The Debye temperature of crystals of space group R3m that contain sulfur and the choice of one crystal to match a target

Out of 12 crystals of space group R3m that contain sulfur, the aim was to find one with a Debye temperature of 355.0 K, allowing 9.0 K. Candidates were calculated one after another with PBEsol in VASP.

The volume per atom of each candidate was already known from earlier calculations and is listed below.

| candidate | volume per atom (Å³) |
|---|---|
| Zn5TeSeS3 | 21.5 |
| MgCdS2 | 23.6 |
| Cd5TeSeS3 | 27.2 |
| Hg5TeSeS3 | 27.9 |
| ZnAlSbS | 24.4 |
| GaHgSbS | 27.0 |
| Sn2Pb3Se3S2 | 26.4 |
| Cd5Se4S | 27.5 |
| Be3CdSeS3 | 17.1 |
| CdHgS2 | 25.2 |
| Cd4HgS5 | 25.0 |
| Zn2BeS3 | 17.5 |

Earlier data on crystals of space group R3m that contain sulfur showed a larger volume per atom mostly paired with a lower Debye temperature. The next candidate was chosen with this in mind.

For the first candidate, ZnAlSbS, the calculation gave 293.6 K.

The value lay below the target, so the search moved to a smaller volume per atom. For Zn5TeSeS3, with 21.5 Å³, the calculation gave 297.2 K.

The last value fell short of the target, so Zn2BeS3, with its smaller volume per atom of 17.5 Å³, was calculated next, giving 417.4 K.

After three runs, the search was stopped. The results gathered and the guiding rule placed the volume per atom of the wanted crystal between 17.5 Å³ and 21.5 Å³, but no remaining candidate had a value there. Of the crystals computed, Zn5TeSeS3 came closest, with 297.2 K.